Out of 14 crystals of space group I4/mmm that contain phosphorus, which one comes to a mean nearest-neighbour distance of 2.52 Å, within 0.01 Å? We check the candidates one after another with PET-OMAD-S in UPET.

The table below gives the mean atomic mass, which is known for all candidates:

```
candidate  mean atomic mass (u)
SrRh2P2                   71.08
BaZn2P2                   66.01
BaFe2P2                   62.19
CaPd2P2                   62.97
Sr4P2O                    61.20
BaNi2P2                   63.33
CaNi2P2                   43.88
SrPd2P2                   72.48
ScCu2PS2                  44.52
Sr2Cu6P5                  54.72
LaScP                     71.61
SrRu2P2                   70.34
TaP2                      80.97
AlGa3P2N2                 40.76
```

Among crystals of space group I4/mmm that contain phosphorus, a higher mean atomic mass has mostly gone together with a larger mean nearest-neighbour distance in earlier results. That helps decide which candidate to try.

First up is SrRu2P2, and its mean nearest-neighbour distance is 2.50 Å. The result is below the target, so we turn to a crystal with a higher mean atomic mass, namely LaScP (71.61 u), which gives 2.88 Å. That is too high, so the next pick has a lower mean atomic mass: SrRh2P2, at 71.08 u. It gives 2.51 Å. This is the crystal we were looking for.